### Screening of lead-doped crystals by change in volume per atom

Of 12 lead-doped crystals, the one whose change in volume per atom equals 2.632 % to within 0.100 % is to be identified. Calculations are done singly, with PBEsol using Quantum ESPRESSO 7.5.

From previous calculations, the following values of the distance to the site's neighbours are known for the candidates.

```
candidate   crystal structure                      defect  mean distance to neighbours (Å)
Ni3Sn                P6_3/mmc  Pb-doped, cell of 24 atoms                            2.654
NaCoCl3                  Cmcm  Pb-doped, cell of 30 atoms                            2.944
ZrN                 rock salt  Pb-doped, cell of 32 atoms                            2.411
Ca2AlCd2As                P-6  Pb-doped, cell of 36 atoms                            3.085
InAs              zinc blende  Pb-doped, cell of 32 atoms                            2.736
AlBO3                    R-3c  Pb-doped, cell of 40 atoms                            2.254
GaN                  wurtzite  Pb-doped, cell of 36 atoms                            2.237
VAlC2                  P6_3mc  Pb-doped, cell of 32 atoms                            2.208
LaIn5Rh                P4/mmm  Pb-doped, cell of 28 atoms                            3.324
InN                 rock salt  Pb-doped, cell of 32 atoms                            2.399
ScAlO3                    R32  Pb-doped, cell of 40 atoms                            2.291
AlGa2In3P6                 Cm  Pb-doped, cell of 36 atoms                            2.682
```

Earlier results for lead-doped crystals show that those with a larger distance to the site's neighbours mostly have a smaller change in volume per atom. This trend guides the choice of candidates here.

The first calculation, for Pb-doped ScAlO3, yielded 3.661 %. The result exceeds the target. The next candidate is therefore Pb-doped ZrN, whose distance to the site's neighbours is larger at 2.411 Å. Its result was 2.583 %. The result matches the target of 2.632 %, so this is the crystal that was looked for. The search took two runs.